Transverse strain of Zr2Ta5C7 (C2/m) as a function of strain along [001] under uniaxial stress

Calculations with MACE-MPA-0 in MACE are carried out at several settings of strain along [001] under uniaxial stress in order to determine where the transverse strain of Zr2Ta5C7 (C2/m) reaches -0.33 %, within 0.04 %. Calculations are available only at the following settings: -1.6, -0.8, +0.8 and +1.6 %.

An initial calculation at +0.8 % yields -0.18 %. At this stage the result is too high. It is known that a crystal that is stretched in one direction usually shrinks across it. The search therefore moves to +1.6 %, where the calculated value is -0.35 %. The result matches the target within the tolerance, and the workflow stops after two runs. Interpolation between the calculated points places the exact value of -0.33 % at approximately +1.506 %.